Finding the biaxial strain in the (100) plane that gives Sr2TiSnO6 (I4/m) the right volume per atom

This search looks for the biaxial strain in the (100) plane that brings the volume per atom of Sr2TiSnO6 (I4/m) to 12.188 Å³, to within 0.010 Å³, using LDA in SIESTA. Because runs can only be performed at -1.5, -1, -0.5 and 0 %, the question comes down to choosing among these settings.

The first run, at 0 %, gives 12.263 Å³.

It is known that stretching a crystal usually gives it more volume. Since the value found so far is too high, the search shifts accordingly to -1 %, where the result is 12.111 Å³.

A linear estimate from the last two runs points to roughly -0.49 %, so the next run uses the nearest available setting, -0.5 %, and yields 12.187 Å³.

That falls inside the tolerance, which brings the search to a close.

The following table brings all of the runs together, keeping the order in which they were done.

| strain (%) | volume per atom (Å³) |
|---|---|
| 0 | 12.263 |
| -1 | 12.111 |
| -0.5 | 12.187 |